We look for the biaxial strain in the (0001) plane that brings the volume per atom of SiC (R3m) to 11.017 Å³ within 0.050 Å³, calculating with MACE-MPA-0 in MACE. The possible settings for a run are limited to -2.4, -1.2, 0, +1.2 and +2.4 %, so the answer has to be found among these values.

The first run, at +1.2 %, gives 10.803 Å³.

So far the result is too low. It is known that stretching a crystal usually gives it more volume. The search therefore continues with +2.4 %, and the calculation returns 11.033 Å³. This value satisfies the tolerance, so the protocol stops at this point.